## Finding the biaxial strain in the (0001) plane that gives IrRu (WC type) a chosen Fermi velocity

This section searches for the biaxial strain in the (0001) plane that brings the Fermi velocity of IrRu (WC type) to 5.196 ×10⁵ m/s, to within 0.020 ×10⁵ m/s, using PBE calculations in GPAW 26.7.0. Only the settings -3.6, -2.4, -1.2 and 0 % are available for runs.

The result of the first run, at 0 %, is 5.110 ×10⁵ m/s.

The first run used a setting at one end of the available range, and its result was too low. Only settings on one side of it remain, so the next run uses −1.2 %, which gives 5.187 ×10⁵ m/s.

The result lies within the tolerance, and the search stops here.